For Na3CaYS4 (P-43m), which share of Na replaced by Cu brings the volume per atom to 25.54 Å³? We accept a result within 0.40 Å³. Calculations are done with PBEsol, using VASP. Only 0, 33.3, 66.7 and 100 % can be used as settings.

The first run is at 33.3 %. It gives 24.64 Å³.

That is below the target. A single run cannot tell the direction, so we also try 100 %. It gives 21.58 Å³.

The last two runs define a straight line. It meets the target at roughly 14 %. At 0 %, the nearest setting, we get 26.72 Å³.

Result: no setting works. 0 % and 33.3 % sit next to each other and bracket 25.54 Å³. Neither is close enough. The nearest is 33.3 % at 24.64 Å³. Interpolating linearly between them gives about 19 %.